Task: find which of 13 crystals that contain zinc has an elastic constant C11 of 104.84 GPa, within 8.00 GPa. The elastic constant C11 is calculated for one candidate at a time with SevenNet-0+D3(BJ) in SevenNet.

Earlier calculations give the following values of volume per atom for the candidates.

```
candidate          volume per atom (Å³)
MgZnCd2S4 (P3m1)                 22.981
ZnSe (wurtzite)                  22.781
Zn5Te2Se2S (R3m)                 24.110
Mg2ZnCdS4 (P3m1)                 22.265
Mg2Zn5Te6S (R3m)                 28.231
MgZn2CdO4 (P3m1)                 13.130
Zn2PI (R3m)                      25.740
HfZn2O4 (spinel)                 11.800
ZnCl2 (P4_2/nmc)                 24.278
Zn2GeSnO6 (R3)                   10.883
ZnBeCdTe3 (P3m1)                 27.890
CaZnCdTe3 (P3m1)                 34.992
MgZnAl4O8 (F-43m)                 9.546
```

For crystals that contain zinc, earlier results link a larger volume per atom to a mostly lower elastic constant C11. The next candidate is chosen on that basis. Starting with ZnCl2, the calculated elastic constant C11 is 54.14 GPa. The value falls short of the target. Next is Mg2ZnCdS4, which has a smaller volume per atom (22.265 Å³). Result: 89.21 GPa. This is too low, so a crystal with a smaller volume per atom is next: HfZn2O4, with 11.800 Å³. It gives 197.99 GPa. Since the result is above target, MgZn2CdO4 is chosen for its larger volume per atom of 13.130 Å³. It gives 158.74 GPa. Status after four runs: no crystal found. The results and the search rule place the volume per atom of the wanted crystal between 13.130 Å³ and 22.265 Å³, and no remaining candidate has a volume per atom there. Closest so far: Mg2ZnCdS4, with 89.21 GPa.